Using VASP at the PBEsol level, we search for the pressure at which the elastic constant C13 of CdS (wurtzite) equals 45 GPa within 2 GPa. The available runs are restricted to settings of 0, 1.5, 3, 4.5 and 6 GPa.

The first run, at 6 GPa, gives 76 GPa.

A result that is too high at the outermost setting leaves only one direction open. The subsequent run therefore used 4.5 GPa, for which the value was 68 GPa.

A linear estimate from the last two runs gives about 0.2 GPa. The nearest setting that can be used is 0 GPa, yielding 45 GPa.

This falls within the tolerance, and the search is accordingly concluded.